The lattice parameter a of Ta2O5 (Pmmn) is to be brought to 3.8467 Å, within 0.0004 Å, by choice of the share of Ta replaced by Sb. Runs at several settings are calculated with PBEsol in the unnamed code. Only the settings 0, 6.25, 12.5 and 25 % can be used for the runs.

The search is started at 6.25 %, where 3.8431 Å results.

This lies below the target. To see which way to go, a second run is made at 12.5 %, which gives 3.8464 Å. The result lies close enough to the target, and no further runs are needed. In total, two runs were made.